## Screening crystals that contain magnesium by band gap

Which of 9 crystals that contain magnesium has a band gap of 0.47 eV, within 0.10 eV? To answer this, PBE calculations in Quantum ESPRESSO 7.5 were run for one candidate at a time. The crystal structures had been relaxed with PBEsol before these calculations.

The table below gives the known mean atomic mass of every candidate.

| candidate | structure | mean atomic mass (u) |
|---|---|---|
| Mg2TaBiN4 | I-4m2 | 62 |
| MgZnHF3 | Cmcm | 25 |
| MgSnPb3S5 | I4mm | 92 |
| MgHgSi2O6 | R3 | 38 |
| MgGeN2 | R3m | 31 |
| RbMg4ScAs4 | P2/m | 53 |
| MgCdS2 | R3m | 50 |
| Mg2AlIn3O8 | R-3m | 39 |
| MgZnSiSnO6 | R3 | 33 |

For crystals that contain magnesium, earlier results indicated that the band gap was mostly smaller when the mean atomic mass was higher. Candidates were picked on that basis. The first calculation, for MgHgSi2O6, returned 2.09 eV. Above target, so the search moved to a higher mean atomic mass: Mg2TaBiN4 (62 u) gave 0.00 eV. Linear estimate of the mean atomic mass at the target: about 57 u. Nearest remaining candidate: RbMg4ScAs4 (53 u). Result: 0.43 eV. It matched 0.47 eV within the tolerance, which identified it as the crystal looked for. The search took three runs.